We want the biaxial strain in the (100) plane at which SrAl4 (I4/mmm) has a density of 2.871 g/cm³, with a tolerance of 0.004 g/cm³. Each run is an r2SCAN calculation in VASP. For this question, the set of allowed settings is fixed: -0.8, 0, +0.8 and +1.6 %.

We start at 0 %. The result is 2.927 g/cm³. The next run uses +1.6 % and gives 2.873 g/cm³. This choice follows from two facts: the value so far is too high, and stretching a crystal usually lowers its density. This is within the tolerance, so the search ends.